The search covers 10 crystals of space group P6/mmm and seeks a volume per atom of 16.75 Å³, within 0.70 Å³, using PBE in VASP for one candidate after another.

The following table lists the mean atomic mass of each candidate, which is already known.

| candidate | mean atomic mass (u) |
|---|---|
| ZrAl3B3N | 27.3 |
| Sr2Ta | 118.7 |
| Be5Ir | 39.5 |
| Ba2ZrO3 | 69.0 |
| Ru2Se | 93.7 |
| Tl2Sn2H5 | 72.4 |
| Al2B2As | 30.1 |
| CaZr3N2 | 57.0 |
| ScGa3Te | 76.3 |
| Mg3Se4 | 55.5 |

The search relies on a trend from earlier results for crystals of space group P6/mmm: where the mean atomic mass is higher, the volume per atom is mostly larger as well. The first result, for Ba2ZrO3, is 19.83 Å³. Too high. A candidate with a lower mean atomic mass follows, namely CaZr3N2 at 57.0 u, and yields 17.03 Å³. This matches the target of 16.75 Å³, and the search ends after two runs.